In this part I wanted to find out at which pressure the volume per atom of Mg2Pb (antifluorite) reaches 25.30 Å³, within 0.10 Å³. To answer this I ran calculations with PBE+SOC in SIESTA. The settings available to me were 0, 1.5, 3 and 4.5 GPa, and no others.

My first run, at 0 GPa, gave 27.85 Å³. Because pressure lowers the volume per atom, and my value was too high, I tried 3 GPa next and obtained 25.90 Å³. Using the last two runs for a linear estimate, I expected the target at roughly 3.9 GPa. At 4.5 GPa, the closest setting I had, the result was 25.25 Å³. Because this result is within the tolerance of the target, I did not need any further runs.